The question addressed here is which of 15 crystals of four elements reaches a mean nearest-neighbour distance of 2.2181 Å, with a tolerance of 0.0400 Å. It is answered by calculating the mean nearest-neighbour distance with PBE in Quantum ESPRESSO 7.5, candidate by candidate. For all candidates, the mean atomic mass is available in advance, as shown below.

| candidate | structure | mean atomic mass (u) |
|---|---|---|
| CoCu2AuSn4 | P3m1 | 107 |
| BaMgSe2O7 | Ama2 | 39 |
| KLaBr2Cl2 | R3m | 68 |
| ScInCu2O4 | P312 | 44 |
| GeSb2Te2Se2 | Imm2 | 104 |
| Cs2SnPbCl6 | P4/mmm | 80 |
| ZrHfMo2N4 | P-6m2 | 65 |
| CaLa2TiO6 | R-3 | 46 |
| Y2AlFeO6 | Fm-3m | 36 |
| HfTi2TaN4 | P3m1 | 64 |
| GaInSbN | Cm | 80 |
| Nb3VCN3 | Pmm2 | 48 |
| YScGaN3 | I4mm | 41 |
| BaSrZr2O6 | Pmm2 | 50 |
| MgZn3Cd2O6 | Cm | 45 |

Previous results for crystals of four elements suggest that the mean nearest-neighbour distance is mostly larger when the mean atomic mass is higher, and the candidates are chosen accordingly.

The search begins with Cs2SnPbCl6, for which the calculated mean nearest-neighbour distance is 3.0586 Å.

Too high, so Y2AlFeO6 is tried next, with a lower mean atomic mass of 36 u. Its result is 2.0090 Å.

A straight line through the last two results puts the target at a mean atomic mass of about 45 u. Among the remaining candidates, MgZn3Cd2O6 comes nearest, with 45 u, and it gives 2.0310 Å.

With the value too low, BaSrZr2O6 is chosen next for its higher mean atomic mass of 50 u. The calculation returns 2.2310 Å.

With this result inside the tolerance, the crystal sought has been found after four runs.